Which of these 10 crystals of space group Cmmm reaches a formation energy of -1.60 eV/atom, within 0.06 eV/atom? Candidates are calculated singly with PBEsol in VASP 6.6.1. Each candidate's mean atomic mass is available from the start:

| candidate | mean atomic mass (u) |
|---|---|
| VW3 | 151 |
| Ir3RuO8 | 67 |
| ZrTi2N | 50 |
| HfVS4 | 60 |
| MoSnS4 | 57 |
| MnFeF4 | 31 |
| SrFe2O3 | 41 |
| Mn2NiPt | 91 |
| AgSn3 | 116 |
| MnZnCl2F2 | 38 |

For crystals of space group Cmmm, earlier results show that those with a higher mean atomic mass mostly have a higher formation energy, so the choice follows mean atomic mass. The first candidate is VW3, with a formation energy of -0.05 eV/atom. This is too high, so a crystal with a lower mean atomic mass comes next: Ir3RuO8, with a mean atomic mass of 67 u. It gives -0.97 eV/atom. To bring the value down, we choose a lower mean atomic mass. MnZnCl2F2 has 38 u and gives -1.62 eV/atom. This is the crystal sought, found after three runs.